## The minimum direct gap of crystals that contain aluminium: a screening for a target value

The search covers 12 crystals that contain aluminium. The target is a minimum direct gap of 3.69 eV with a tolerance of 0.10 eV, and each candidate is calculated singly with MS2 in GPAW.

The table below lists the volume per atom for each candidate. These values come from earlier calculations.

<table>
<tr><th>candidate</th><th>structure</th><th>volume per atom (Å³)</th></tr>
<tr><td>LiAlC</td><td>half-Heusler</td><td>9.8</td></tr>
<tr><td>AlP</td><td>zinc blende</td><td>20.5</td></tr>
<tr><td>LiAlSi</td><td>half-Heusler</td><td>17.2</td></tr>
<tr><td>AlSb</td><td>wurtzite</td><td>29.3</td></tr>
<tr><td>InAlSb2</td><td>P-4m2</td><td>31.6</td></tr>
<tr><td>ScAlN2</td><td>P3m1</td><td>12.4</td></tr>
<tr><td>LiAlSn</td><td>half-Heusler</td><td>21.8</td></tr>
<tr><td>LiAlGe</td><td>half-Heusler</td><td>17.8</td></tr>
<tr><td>AlGaAsP</td><td>Pmm2</td><td>21.7</td></tr>
<tr><td>Al2GaSbP2</td><td>P3m1</td><td>23.3</td></tr>
<tr><td>AlIn2P3</td><td>I-4m2</td><td>23.7</td></tr>
<tr><td>Al2AsP</td><td>P-4m2</td><td>21.7</td></tr>
</table>

For crystals that contain aluminium, the minimum direct gap has mostly decreased as the volume per atom increased in earlier results. The choice of the next candidate follows this pattern.

1. The calculation begins with LiAlSn and yields 1.70 eV.
2. Too low a value calls for a smaller volume per atom. The candidate LiAlC, with 9.8 Å³, is calculated next and gives 3.68 eV.

This crystal meets the target of 3.69 eV within the tolerance. Two runs were needed in total.